At which biaxial strain in the (001) plane does the minimum direct gap of AlGa4InAs6 (Cm) come to 0.49 eV, within 0.03 eV? The search answers this with r2SCAN calculations in VASP. A prior relaxation with PBEsol provided the structures for these calculations. Calculations are available only at 0, +1.2, +2.4 and +3.6 %.

The first run is at 0 %. It gives 1.02 eV.

A value that is too high came from the first run. That run used a setting at the end of the range. The remaining candidates all lie on one side. +2.4 % comes next. The result is 0.63 eV.

By a straight line through the last two results, the target lies at about +3.3 %. Of the available settings, +3.6 % is nearest. It yields 0.47 eV.

The result matches the target of 0.49 eV within the tolerance. No further run is needed.

The runs described above are listed below in the order in which they were made.

| strain (%) | minimum direct gap (eV) |
|---|---|
| 0 | 1.02 |
| 2.4 | 0.63 |
| 3.6 | 0.47 |